# Which strain along [111] under uniaxial stress gives Ga4Sb3P (P-43m) the volume per atom I wanted

The question is at which strain along [111] under uniaxial stress the volume per atom of Ga4Sb3P (P-43m) reaches 26.785 Å³, within 0.020 Å³. I answered it with CHGNet 0.3.0 calculations in the chgnet package. I can only run the calculations at -4.5, -3, -1.5 and 0 %, so the answer has to come from one of those settings.

I started at −1.5 % and got 26.907 Å³. So far the value is too high. We know that stretching a crystal usually gives it more volume, so the next setting I tried was −3 %. It gave 26.781 Å³.

This is close enough to 26.785 Å³, so no further runs were needed. I'd expect exactly 26.785 Å³ at around −2.95 %, interpolating between the runs.